### Crystals that contain gallium screened by minimum direct gap

r2SCAN+D3(BJ) calculations in GPAW 26.7.0, done one candidate at a time, are used to find which of 13 crystals that contain gallium has a minimum direct gap within 0.10 eV of 1.27 eV. The crystal structures used here had been relaxed beforehand with r2SCAN. For all candidates, the mean atomic mass is known in advance:

| candidate | mean atomic mass (u) |
|---|---|
| Ga2SeS2 (Imm2) | 57 |
| Ga3InAs4 (Amm2) | 78 |
| Ga2O3 (R-3c) | 37 |
| Ga5InAs6 (P3m1) | 76 |
| Al2Ga3InN6 (R3) | 38 |
| AlGa5N6 (R3) | 38 |
| GaInAs2 (P-4m2) | 84 |
| AlGa4As5 (Cm) | 68 |
| Al2GaAsP2 (I-4m2) | 43 |
| GaInS3 (P6_3/mmc) | 56 |
| Ga6As5P (P3m1) | 69 |
| Al5Ga3N8 (P1) | 29 |
| GaCuSe2 (I-42d) | 73 |

The choice is guided by earlier results for crystals that contain gallium, in which a higher mean atomic mass mostly goes with a smaller minimum direct gap.

First, Ga2O3 is calculated, with a result of 3.67 eV.

This is too high, so we move to a crystal with a higher mean atomic mass: GaCuSe2, with 73 u. It gives 0.56 eV.

We next take AlGa4As5, whose mean atomic mass of 68 u is closest to the linear estimate of 65 u from the last two results. It gives 1.31 eV.

This matches the target of 1.27 eV within the tolerance, so this crystal is the one we were looking for, found after three runs.